## Searching crystals that contain scandium for a chosen effective hole mass

In this example, the question is which of 9 crystals that contain scandium has an effective hole mass of 1.17 mₑ, within 0.07 mₑ. We calculate the effective hole mass for one candidate at a time, using PBE in SIESTA 5.4.2. These calculations start from structures that had already been relaxed with PBEsol. Here is the minimum direct gap of every candidate, taken from earlier calculations:

```
candidate	structure	minimum direct gap (eV)
Sc2ZrPbO6	R32	2.341
ScZnInO4	R3m	1.971
ScGaN2	P3m1	2.345
ScCdSbS4	I-4	1.365
Sc2Al2InN5	C2/m	2.006
ScAl2InO6	R3	3.579
ScAlGa2O6	R3	3.774
Y2ScGaN4	R3m	1.361
Sc2Zn2CdO6	R3m	1.528
```

Here a trend helps: among crystals that contain scandium, a larger minimum direct gap mostly goes with a larger effective hole mass, according to earlier results. This guides which candidate to try next.

First on the list is ScGaN2, which gives an effective hole mass of 2.36 mₑ.

That is too high, so next is a crystal with a smaller minimum direct gap: Y2ScGaN4, at 1.361 eV. It gives 0.59 mₑ.

Next, we draw a straight line through the last two results. It meets the target near a minimum direct gap of 1.683 eV, so we take Sc2Zn2CdO6, the closest remaining candidate at 1.528 eV, and get 1.12 mₑ.

That value is close enough to the target of 1.17 mₑ, and this crystal is the one the search was after. It took three runs.